This report tracks a search for the strain along [010] under uniaxial stress that brings the volume per atom of TiO2 (Pbcn) to 10.07 Å³ within 0.01 Å³, using Buckingham in LAMMPS. Runs are possible only at -1, 0, +1 and +2 %.

Run 1 at 0 % gives 10.00 Å³. The value so far is too low. Since stretching a crystal usually gives it more volume, the next run used +1 %, which gave 10.04 Å³. A linear estimate from the last two runs puts the target near +1.8 %. We run at +2 %, the closest available setting, and get 10.07 Å³. The result meets the target of 10.07 Å³ within tolerance, and the search is complete.